Among 13 films that contain tellurium, a crystal with an ionisation energy of 5.24 eV ± 0.03 eV is sought. Candidates are calculated one after another using GPAW at the LDA level. These calculations start from structures relaxed with a different method, PBEsol.

The following values of band gap were taken from earlier calculations on the candidates.

| candidate | crystal structure | film | band gap (eV) |
|---|---|---|---|
| RhAsTe(001) | P2_13 | 6.2 Å | 0.30 |
| ZnBeTeS(010) | Cm | 9.7 Å | 2.15 |
| CdHgTeS(11-20) | P3m1 | 6.6 Å | 1.33 |
| Bi2Sb2Te3Se3(010) | C2/m | 8.4 Å | 0.62 |
| InAuTe2(11-20) | P3m1 | 6.8 Å | 0.66 |
| MgZn2CdTe4(010) | Cm | 11.0 Å | 1.66 |
| Hg3Te2Se(11-20) | P3m1 | 9.1 Å | 0.56 |
| Hg5Te3Se2(110) | – | 12 Å, Se at the surface | 0.22 |
| AlAuTe2(11-20) | P3m1 | 8.8 Å | 1.13 |
| Cd3TeSe2(11-20) | P3m1 | 8.8 Å | 1.20 |
| LiBiTeSe(100) | Pmn2_1 | 4.5 Å | 1.17 |
| ZnCdTe2(11-20) | R3m | 8.9 Å | 1.56 |
| ZnBe2CdTe3Se(010) | Cm | 4.1 Å | 2.80 |

The choice of candidates is guided by earlier results for films that contain tellurium, in which a larger band gap mostly goes with a higher ionisation energy.

1. Starting with ZnCdTe2(11-20), a value of 5.45 eV was obtained.
2. As the last result is too high, AlAuTe2(11-20), with a smaller band gap (1.13 eV), was calculated next and gave 5.22 eV.

With this result inside the tolerance, the search among the crystals was concluded after two runs.